The task is to find which of 8 crystals of the Cu3Au type has a Fermi velocity of 7.4 ×10⁵ m/s, within 0.2 ×10⁵ m/s. The Fermi velocity is calculated with WC in Quantum ESPRESSO 7.5, one candidate at a time. The following table gives, for each candidate, the mean nearest-neighbour distance obtained in earlier calculations.

| candidate | mean nearest-neighbour distance (Å) |
|---|---|
| Ag3Au | 2.87 |
| Li3Au | 2.79 |
| TaRh3 | 2.73 |
| TiPd3 | 2.74 |
| FeCo3 | 2.47 |
| Ni3Pt | 2.55 |
| TaPt3 | 2.80 |
| AlNi3 | 2.49 |

Among crystals of the Cu3Au type, a larger mean nearest-neighbour distance has mostly gone together with a higher Fermi velocity in earlier results, and the search makes use of this.

We begin with TiPd3 and obtain 2.5 ×10⁵ m/s.

Since the value is too low, the next candidate is Ag3Au, with a larger mean nearest-neighbour distance of 2.87 Å. Its result is 10.8 ×10⁵ m/s.

The two latest results, taken on a straight line, point to a mean nearest-neighbour distance of roughly 2.82 Å. We choose TaPt3, whose mean nearest-neighbour distance of 2.80 Å is the nearest remaining, and obtain 2.5 ×10⁵ m/s.

After three runs, the search stops here with nothing found. Read together with the rule that guided the choice of candidates, the results place the mean nearest-neighbour distance of the wanted crystal between 2.80 Å and 2.87 Å. No candidate that remains untried has a mean nearest-neighbour distance in that interval, and the nearest value obtained was 10.8 ×10⁵ m/s, for Ag3Au.